MACE-MPA-0 calculations in MACE are run one candidate at a time to find which of 14 crystals that contain aluminium has a formation energy of −0.536 eV/atom, within 0.100 eV/atom. For the candidates, earlier calculations provide the volume per atom listed here.

| candidate | volume per atom (Å³) |
|---|---|
| Al3GaCu4O8 (P-3m1) | 10.582 |
| LuAlGaInO6 (Cm) | 11.883 |
| BeAl (CsCl type) | 12.295 |
| Al2GaIn2As5 (Cm) | 25.754 |
| Al3Ga2InAs6 (P31m) | 24.504 |
| YAlInN3 (Imm2) | 12.241 |
| LuSc2AlO6 (R3) | 11.397 |
| Al2GaInAs3N (Amm2) | 21.251 |
| AlCdNiCu (F-43m) | 14.321 |
| AlInBAs3 (P3m1) | 22.315 |
| V2AlC (P6_3/mmc) | 12.070 |
| LiAlSn2O6 (R3) | 10.930 |
| Al4Co3Ni4 (P3m1) | 12.149 |
| Y3Al4InO12 (R3) | 11.489 |

Guiding the choice here is a trend from earlier results for crystals that contain aluminium, in which a larger volume per atom mostly comes with a higher formation energy.

Al2GaInAs3N is the first candidate. Its formation energy is −0.247 eV/atom. Since the result is too high, AlCdNiCu is chosen for its smaller volume per atom (14.321 Å³). It gives 0.036 eV/atom. With AlCdNiCu, the result moved away from the target, against expectation from volume per atom. Other factors play a part, and the search goes on. LuAlGaInO6 follows, as its volume per atom of 11.883 Å³ is smaller and the last result was too high. The result is −2.574 eV/atom. A straight line through the last two results puts the target at a volume per atom of about 13.787 Å³. Of those left, BeAl comes nearest (12.295 Å³), and it gives 0.302 eV/atom. Too high. Next comes Al4Co3Ni4, whose volume per atom is smaller at 12.149 Å³, and it gives −0.330 eV/atom. V2AlC follows, as its volume per atom of 12.070 Å³ is smaller and the last result was too high. The result is −0.542 eV/atom. This is within the tolerance of the target, so this crystal is the one sought.